At which pressure does the density of Sr2HfSnO6 (Fm-3m) come to 7.01 g/cm³, within 0.01 g/cm³? Calculations with r2SCAN in VASP answer this. At present, the runs are limited to 0, 2, 4 and 6 GPa.

The search opens with a run at 0 GPa, which gives 6.93 g/cm³.

So far the result is too low, and pressure raises the density. This points to 4 GPa as the next setting. It gives 7.08 g/cm³.

By a linear estimate from the last two runs, the target lies at about 2.1 GPa. Running at 2 GPa, the nearest available setting, gives 7.01 g/cm³.

With the target of 7.01 g/cm³ met within the tolerance, the search ends.